For SrCaCd4Bi4 (P2/m), we vary the biaxial strain in the (001) plane and calculate the in-plane stress with PET-MAD-S 1.6 in UPET until it meets 1.97 GPa, within 0.20 GPa. For this question, the workflow performs runs at -3, -1.5, +1.5 and +3 % and at no intermediate setting.

A first run at +1.5 % returns 0.97 GPa.

The current result is too low, and more stretching needs more tensile stress. The next run therefore uses +3 % and yields 1.84 GPa. This value falls within the tolerance, and the search concludes.